### Worked example: tuning the mean nearest-neighbour distance of WMoSe3S (P3m1) through the biaxial strain in the (0001) plane

The task in this exercise is to find the biaxial strain in the (0001) plane that brings the mean nearest-neighbour distance of WMoSe3S (P3m1) to 2.5205 Å, to within 0.0020 Å, using GFN1-xTB as implemented in tblite. Calculations are available only at the following settings: -3, -1.5, 0, +1.5 and +3 %.

A first calculation at 0 % returns 2.5100 Å. Physics tells us that stretching a crystal usually moves its atoms apart. With the current value too low, the search moves to +3 %, which gives 2.5340 Å. The linear estimate from the last two runs is about +1.3 %. Taking the nearest setting, +1.5 %, we find 2.5214 Å. With this result inside the tolerance, the search ends after three runs.